At what strain along [0001] under uniaxial stress does WMoN2 (P-3m1) reach a mean nearest-neighbour distance of 2.178 Å, within 0.002 Å? I worked it out with PBE calculations in GPAW 26.7.0. Keep in mind that I can only compute at -1.5, 0, +1.5 and +3 %.

At −1.5 % the first calculation gives 2.172 Å.

The result so far is too low, and stretching a crystal usually moves its atoms apart. That points to +1.5 %, and the run there gave 2.190 Å.

Fitting a straight line to the last two points puts the target near −0.5 %, so I ran the closest available setting, 0 %, and got 2.181 Å.

The target of 2.178 Å lies between the results for −1.5 % and 0 %, which are neighbouring settings, but neither result is within the tolerance. The closer one is 0 %, with 2.181 Å. A straight line between the two results reaches the target at about −0.5 %.